The aim is to find the strain along [001] under uniaxial stress at which the band gap of HfPtGe (half-Heusler) reaches 1.086 eV, to within 0.004 eV. Calculations with PBEsol in Quantum ESPRESSO are used for this. No settings other than 0, +0.8, +1.6 and +2.4 % are available for calculation.

A first run at +0.8 % yields 1.117 eV. This lies above the target, and one point gives no direction. A second run at 0 % returns 1.146 eV. A straight line through the last two runs reaches the target at about +1.66 %. The nearest available setting is +1.6 %, which gives 1.088 eV. That is close enough to 1.086 eV, and the search finishes here.